Goal: a lattice parameter c of 7.16 Å (tolerance 0.05 Å) for CdH6C2 (P2_1/c), by adjusting the pressure. Method: r2SCAN+D3(BJ) in the unnamed code. My runs are restricted to a fixed set of settings, namely 0, 2, 4 and 6 GPa.

I began with a run at 0 GPa, which gave 7.76 Å. So far the result is too high. It is known that pressure usually shortens the lattice parameters. On that basis I continued with 4 GPa, which gave 6.89 Å. From a straight line through the last two runs I expected the target near 2.8 GPa. The run at 2 GPa, the nearest setting, gave 7.17 Å. The result lies within the tolerance of the target, so no further runs are needed.